# Tuning the mean nearest-neighbour distance of ScMn2BiO6 (R3) through the biaxial strain in the (0001) plane

In this section I look for the biaxial strain in the (0001) plane that brings the mean nearest-neighbour distance of ScMn2BiO6 (R3) to 2.0353 Å, within 0.0020 Å, with calculations done in MACE at the MACE-MPA-0 level. Only the settings -2.4, -1.6, -0.8 and 0 % were available for the runs.

The first run, at 0 %, gives 2.0385 Å.

It is known that stretching a crystal usually moves its atoms apart. As the current value was too high, this pointed towards -0.8 %, and that run returned 2.0299 Å.

Neither -0.8 % nor 0 % meets the tolerance, although the target of 2.0353 Å lies between their results and the two settings are neighbours. The closest result is 2.0385 Å, from 0 %. Drawing a straight line between both results gives about -0.30 % for the target.